## Worked solution: a target ionisation energy among single layers

The task is to pick from 10 single layers one whose ionisation energy is 6.937 eV, to within 0.060 eV. I run r2SCAN calculations in VASP for one candidate after another. I did not relax the structures again, as this had been done beforehand with PBE+D3(BJ). From earlier calculations, the candidates have the following band gaps.

| candidate | band gap (eV) |
|---|---|
| InAgI4 | 1.01 |
| Sb2Se3 | 1.05 |
| VClO | 0.17 |
| NiO2 | 1.69 |
| MoS2 | 1.90 |
| SbBr3 | 2.77 |
| TeO2 | 2.92 |
| HfSn2S6 | 1.37 |
| HfIN | 1.23 |
| Bi2Te2Se | 1.20 |

Among single layers, a larger band gap has mostly gone with a higher ionisation energy in earlier results, and this guides my choice. I start with Bi2Te2Se, whose ionisation energy comes out as 5.578 eV. To bring the value up I need a larger band gap, so I calculate MoS2 (1.90 eV) and find 6.104 eV. Too low. I move to a larger band gap and choose SbBr3 (2.77 eV), which gives 6.899 eV. This is the crystal I was looking for, found after three runs.